A formation energy of −1.23 eV/atom, within 0.06 eV/atom, is sought among 13 crystals of space group R-3 that contain sulfur. Candidates are calculated one after another with PBE in VASP.

For all candidates, the mean atomic mass is known in advance. The values are as follows.

| candidate | mean atomic mass (u) |
|---|---|
| Mo6SnS8 | 63 |
| Mn3SO6 | 29 |
| ScNbS3 | 47 |
| CdCoC2S6 | 39 |
| FeCo3S8 | 41 |
| Ba2ScTaS6 | 69 |
| Ba2TaPS6 | 68 |
| Ba2TaBiS6 | 86 |
| Ba2TaSbS6 | 77 |
| ZnCdC2S6 | 39 |
| CdHgC2S6 | 53 |
| Cr2S3 | 40 |
| CaMo6S8 | 58 |

The search was guided by earlier results for crystals of space group R-3 that contain sulfur. In these, the formation energy is mostly lower where the mean atomic mass is higher.

FeCo3S8 is calculated first. Its formation energy comes out as −0.39 eV/atom.

This is too high. A crystal with a higher mean atomic mass is next. This is Mo6SnS8, with a mean atomic mass of 63 u. It gives −0.66 eV/atom.

This exceeds the target. Ba2TaSbS6 is chosen next, since its mean atomic mass of 77 u is higher. The result is −1.21 eV/atom.

This crystal is therefore the one sought.